Goal: the biaxial strain in the (111) plane at which GaAs (zinc blende) has an in-plane stress of −2.543 GPa, within 0.500 GPa. Calculations with bond-order in LAMMPS. Only -3, -1.5, +1.5 and +3 % are available as settings.

The first setting, +3 %, gives 4.290 GPa. Because more stretching needs more tensile stress and the current value is too high, −1.5 % is tried next. It gives −2.420 GPa. The target of −2.543 GPa is met within tolerance, so the search stops here.